Finding the share of Te replaced by Se that gives LiScTe2 (R3m) its target density

We want the share of Te replaced by Se at which the density of LiScTe2 (R3m) comes to 3.905 g/cm³, give or take 0.020 g/cm³. Calculations with PET-OMat-S+D3(BJ) in UPET 0.3.1 should tell us. The choice is restricted to the settings we can actually run, which are 0, 25, 50, 75 and 100 %.

We start at 0 % and get 4.002 g/cm³. Too high at the very first setting, which was already at the edge of the range. So the search can only continue on one side, and 25 % is the next stop. It returns 3.951 g/cm³. The straight line through the two most recent runs hits the target around 48 %. At 50 %, the nearest available setting, we get 3.898 g/cm³. The search ends here, since this is within the tolerance. Total: three runs.